Let's find which of 11 tin-doped crystals reaches a maximum gap near the Fermi level of 1.69 eV, within 0.10 eV. The maximum gap near the Fermi level of each candidate comes from r2SCAN in VASP, one at a time. The table below lists the distance to the site's neighbours for every candidate, taken from earlier calculations.

```
candidate   crystal structure                      defect  mean distance to neighbours (Å)
Mg2Si            antifluorite  Sn-doped, cell of 48 atoms                            2.845
AlIn5As4P2               Pmm2  Sn-doped, cell of 24 atoms                            2.655
K2Al2Sb2O7              P-3m1  Sn-doped, cell of 26 atoms                            1.960
GaHO2                  Pmn2_1  Sn-doped, cell of 32 atoms                            2.166
Al3InP4                 P-4m2  Sn-doped, cell of 32 atoms                            2.566
Al7As5P2                  R3m  Sn-doped, cell of 42 atoms                            2.631
Al4GaInAs6               C222  Sn-doped, cell of 24 atoms                            2.628
Al2GaInSb4               Amm2  Sn-doped, cell of 32 atoms                            2.900
LiZnPS4                   I-4  Sn-doped, cell of 35 atoms                            2.383
Sc2Si2O7                Fd-3m  Sn-doped, cell of 44 atoms                            2.087
LiZnSb           half-Heusler  Sn-doped, cell of 24 atoms                            2.706
```

For tin-doped crystals, the distance to the site's neighbours and the maximum gap near the Fermi level have mostly moved in opposite directions in earlier results: a larger distance to the site's neighbours, a smaller maximum gap near the Fermi level. That tells us where to look next. We start with Sn-doped AlIn5As4P2, and its maximum gap near the Fermi level comes out at 0.35 eV. We're under the target, so the next candidate should have a smaller distance to the site's neighbours. Sn-doped LiZnPS4 has 2.383 Å, and it comes out at 3.13 eV. Using a straight line through the two latest results, we'd want a distance to the site's neighbours of about 2.524 Å. Among those left, Sn-doped Al3InP4 is nearest at 2.566 Å, and its result is 1.74 eV. That meets the target of 1.69 eV within the tolerance, so this crystal is the answer. The search took three runs.